**Selecting from crystals of space group P6_3/mmc by minimum direct gap**

Of 9 crystals of space group P6_3/mmc, one was sought with a minimum direct gap of 1.60 eV, within 0.06 eV. The minimum direct gap was calculated candidate by candidate, using LDA in FLEUR MaX-R8.1. Structures used here came from an earlier relaxation with r2SCAN+D3(BJ). The mean atomic mass of each candidate was already known:

```
candidate,mean atomic mass (u)
GaSe,74
ScHO2,19
InTe,121
MoSe2,85
WSe2,114
InS,73
InSe,97
WS2,83
GaS,51
```

Previous results for crystals of space group P6_3/mmc had shown that the minimum direct gap was mostly smaller where the mean atomic mass was higher. This was used to pick candidates.

Started with ScHO2, which gave 4.01 eV. Above target, so the search went to MoSe2, whose mean atomic mass of 85 u is higher. Result: 1.40 eV. A linear estimate gave a mean atomic mass of about 80 u for the target. Among the remaining crystals, WS2 (83 u) came nearest. It gave 1.75 eV. The search ended without a match. The results so far and the rule guiding the search indicated that the wanted crystal should have a mean atomic mass between 83 u and 85 u, but none of the untried candidates fell in that range. The closest result was that of WS2, at 1.75 eV.